The question is at which thickness of a film with (110) faces the surface energy of VCoSi (half-Heusler) reaches 2.953 J/m², within 0.002 J/m². Calculations with r2SCAN in the unnamed code answer it. Each run must use one of the settings 3.8, 7.7, 11.5 and 15.3 Å.

The first run, at 11.5 Å, gives 2.959 J/m². The result is too high. A second point is needed to find the direction. At 15.3 Å the value is 2.960 J/m². The search went the wrong way. Going to the other side, at 7.7 Å, gives 2.953 J/m². This is close enough to the target. No further runs are needed.